At which strain along [11-20] under uniaxial stress does the maximum zone-centre phonon frequency without LO shift of LiNbO2 (P6_3/mmc) reach 719 cm⁻¹, within 1 cm⁻¹? Calculations with PBEsol in the unnamed plane-wave code can answer this. Runs were possible at a fixed set of settings only. These were -3, -2, -1 and 0 %.

The first run is at 0 %. It gives 704 cm⁻¹. With -1 %, the value is 709 cm⁻¹. This setting comes next because the first run, at one end of the range, gave a value that was too low. Only one side was left to try.

A linear estimate puts the target at roughly -3.0 %. We try -3 %, the nearest setting, and get 719 cm⁻¹. That is within the tolerance, and the search ends.